### Na2BrF (P4/mmm): which thickness of a film with (110) faces gave the electron affinity we were after

What we set out to find was the thickness of a film with (110) faces that brought the electron affinity of Na2BrF (P4/mmm) to 2.095 eV within 0.005 eV, using PBE calculations in CP2K. Only the settings 5.6, 8.4, 11.2 and 14 Å are admissible for the calculations.

To begin with we ran at 11.2 Å, and the result was 2.082 eV. That was too low, and from one run we could not tell which way to move, so we ran a second one at 5.6 Å. It gave 2.175 eV.

Since 5.6 Å and 11.2 Å bracketed the target, we ran at 8.4 Å, in between, and got 2.098 eV. This was close enough to 2.095 eV, so no further runs were needed.

The table below lists every run described above, in the order they were made.

<table>
<tr><th>thickness (Å)</th><th>electron affinity (eV)</th></tr>
<tr><td>11.2</td><td>2.082</td></tr>
<tr><td>5.6</td><td>2.175</td></tr>
<tr><td>8.4</td><td>2.098</td></tr>
</table>